### Matching a wanted band gap among crystals of two elements

Among 9 crystals of two elements, I looked for a band gap of 2.062 eV to within 0.080 eV, calculating one candidate at a time with LDA in VASP. The structures themselves come from an earlier relaxation with r2SCAN+D3(BJ). Here is the mean atomic mass of each candidate, known in advance:

```
candidate         mean atomic mass (u)
C5Br4 (P2_1/c)                   42.19
Hf3Te2 (I4/mmm)                 158.13
HgI2 (Cmc2_1)                   151.46
C5F4 (P2_1/c)                    15.12
NbS2 (CdI2 type)                 52.34
AgF2 (Pbca)                      48.62
TaSe2 (P6_3/mmc)                112.96
C5Cl4 (P2_1/c)                   22.43
P2S3 (P2_1/c)                    31.63
```

In earlier results for crystals of two elements, a higher mean atomic mass is mostly paired with a smaller band gap. I used that pattern to decide which candidate to try.

The search opens with C5F4, whose band gap turns out to be 2.949 eV.

That is too high, so next comes a crystal with a higher mean atomic mass: NbS2, with 52.34 u. It gives 0.000 eV.

The linear estimate from the last two results is a mean atomic mass of about 26.32 u. C5Cl4, with 22.43 u, is nearest among those left and gives 2.091 eV.

That value is what I was looking for, so the search ends with this crystal.